The goal is a volume per atom of 10.237 Å³ for WC (WC type), within 0.020 Å³. We vary the biaxial strain in the (0001) plane and calculate each setting with r2SCAN in GPAW 26.7.0. We pick the answer from -1, -0.5, 0, +0.5 and +1 %, because those are the only settings we can run.

At -0.5 %, the first calculation yields 10.322 Å³.
With the value too high, we turn to -1 %, because stretching a crystal usually gives it more volume. This run gives 10.237 Å³.
With 10.237 Å³ at -1 %, the search ends after two runs.